### Al2Ru (Fddd): adjusting biaxial strain in the (001) plane to reach a required density

In this example, runs with PBEsol in the unnamed plane-wave code are made at different settings of biaxial strain in the (001) plane until the density of Al2Ru (Fddd) lies within 0.02 g/cm³ of 6.08 g/cm³. For this question, the available settings are -2, -1, 0, +1 and +2 % only.

Starting at 0 %, the calculation gives 6.26 g/cm³.

Result so far: too high. Physical basis for the next step: stretching a crystal usually lowers its density. Next setting: +1 %, giving 6.17 g/cm³.

From a linear estimate based on the last two runs, the target should be reached at roughly +2.0 %. The nearest available setting is +2 %, so the next run is made there. It gives 6.08 g/cm³.

The result lies within the tolerance of the target value, and the search stops after three runs.

The following table gives the runs in the sequence in which they were carried out.

| strain (%) | density (g/cm³) |
|---|---|
| 0 | 6.26 |
| 1 | 6.17 |
| 2 | 6.08 |